For Ag (bcc), the aim is to locate the pressure at which the mean nearest-neighbour distance equals 2.759 Å within 0.004 Å. The runs below were done with r2SCAN in GPAW. For this question the available runs cover 0, 2.5, 5, 7.5 and 10 GPa only.

Starting at 0 GPa, the calculation gives 2.830 Å. The value so far is too high, and since pressure usually brings the atoms closer together, the next setting to try is 5 GPa, which gives 2.790 Å. A linear estimate from the last two results puts the target near 8.9 GPa, so the next run is at 10 GPa, the closest setting available, and gives 2.757 Å. The result lies within the allowed deviation from the target, so the search ends after three runs.